### Setting biaxial strain in the (0001) plane so that Si3Ge3N8 (R3) has the wanted minimum direct gap

The aim is to find the biaxial strain in the (0001) plane at which Si3Ge3N8 (R3) has a minimum direct gap of 3.271 eV, to within 0.008 eV. The runs use PBEsol in GPAW 26.7.0. Only the settings -3.6, -2.4, -1.2 and 0 % are available, so the search is limited to these values.

First setting: 0 %. Result: 2.999 eV. The value from the first run, made at the extreme setting, is too low. With only one direction left, we take -2.4 % next. The result is 3.246 eV.

The step helped but was too small. A run further along, at -3.6 %, gives 3.267 eV. The result matches the target within the tolerance, so we stop here.